Using VASP with PBE, a series of runs is made to locate the strain along [0001] under uniaxial stress at which the minimum direct gap of ScInN2 (R-3m) matches 2.142 eV to within 0.008 eV. The available runs are restricted to -0.75, 0, +0.75 and +1.5 %.

The search begins at 0 %, where the value is 2.294 eV.

The value is too high. With only one point there is no indication of direction, so a second run follows at +1.5 %, giving 2.144 eV.

With this the target of 2.142 eV is met to within tolerance, and no further runs are needed.